## Matching a target formation energy among crystals that contain gallium

The search covers 9 crystals that contain gallium. The goal is a formation energy of −0.361 eV/atom, within 0.040 eV/atom. Each candidate is calculated in turn with r2SCAN in VASP 6.6.1.

Earlier calculations give the mean nearest-neighbour distance for each candidate. They are listed below.

| candidate | mean nearest-neighbour distance (Å) |
|---|---|
| Y3Al3Ga2N8 (Pm) | 1.9617 |
| Ga4SbAs3 (Pmm2) | 2.4791 |
| ScAlGaInAs4 (Pm) | 2.5124 |
| AlGaIn2Sb2As2 (P-4m2) | 2.6122 |
| Sc2AlGaO6 (P-6m2) | 1.9400 |
| GaIn6SbAs6 (R3m) | 2.6190 |
| YGa3Te4 (I422) | 2.8977 |
| AlGa2N3 (Cmc2_1) | 1.9054 |
| AlGa2BP4 (Cm) | 2.1731 |

For crystals that contain gallium, earlier results link mean nearest-neighbour distance and formation energy. A larger mean nearest-neighbour distance usually comes with a higher formation energy. The next candidate is chosen on this basis.

The first calculation, for Y3Al3Ga2N8, gives −1.302 eV/atom.

That is too low. The next candidate has a larger mean nearest-neighbour distance. It is AlGa2BP4, at 2.1731 Å, and it gives −0.419 eV/atom.

This is below the target. A candidate with a larger mean nearest-neighbour distance is needed, and Ga4SbAs3 (2.4791 Å) is chosen. It gives −0.377 eV/atom.

This is the crystal that was sought. The search ends.